Finding one of the films that contain cadmium with the wanted ionisation energy

The question for this part of the work was which of 11 films that contain cadmium reaches an ionisation energy of 5.832 eV, within 0.070 eV. We answered it with PBE+D3(BJ) calculations in VASP 6.6.1, one candidate after another. Structural relaxation had already been carried out with PBE before these values were calculated. The table below lists the band gap of the candidates, taken from calculations carried out earlier.

| candidate | crystal structure | film | band gap (eV) |
|---|---|---|---|
| Sr2ZnCdP2F2(100) | – | 8 Å, Cd at the surface | 0.47 |
| CdSnTe3(11-20) | R3m | 8.7 Å | 0.76 |
| CdAs(001) | Pbca | 12.2 Å | 0.37 |
| CdTe(110) | zinc blende | 11.7 Å | 1.26 |
| MgCdSe2(11-20) | P3m1 | 8.6 Å | 2.06 |
| MgCdS2(11-20) | P3m1 | 8.2 Å | 2.49 |
| CdSe(110) | zinc blende | 6.6 Å | 1.45 |
| CdSb(001) | Pbca | 13.1 Å | 0.44 |
| CdZnS2(11-20) | R3m | 6.0 Å | 2.02 |
| Cd2SeS(11-20) | P3m1 | 4.3 Å | 2.23 |
| Cd2TeSe(11-20) | P3m1 | 9.1 Å | 1.48 |

For films that contain cadmium, previous results indicate that the ionisation energy tends to be higher where the band gap is larger, and the choice of the next candidate followed this trend. We began with CdSb(001) and obtained an ionisation energy of 4.428 eV. This is too low, so we turned next to a crystal with a larger band gap, namely Cd2TeSe(11-20), whose band gap is 1.48 eV. It gave 5.586 eV. With the value below the target, we moved to CdZnS2(11-20), whose band gap of 2.02 eV is larger, and found 5.959 eV. No crystal matching the target of 5.832 eV was found. According to the rule that steered the search and the values computed so far, the wanted crystal would have a band gap somewhere between 1.48 eV and 2.02 eV, and the untried candidates all lie outside this window. The result closest to it was CdZnS2(11-20)'s, at 5.959 eV, after three runs in all.